At which biaxial strain in the (0001) plane does the density of SiO2 (P3_221) come to 2.613 g/cm³, within 0.006 g/cm³? We settle this by calculations with Vashishta in LAMMPS. Calculations are available only at the following settings: -1.6, -0.8, 0, +0.8 and +1.6 %.

A first calculation at 0 % yields 2.643 g/cm³.

The value so far is too high. Since stretching a crystal usually lowers its density, the next setting to try is +0.8 %, which gives 2.614 g/cm³.

This is within the tolerance, so the search ends here after two runs.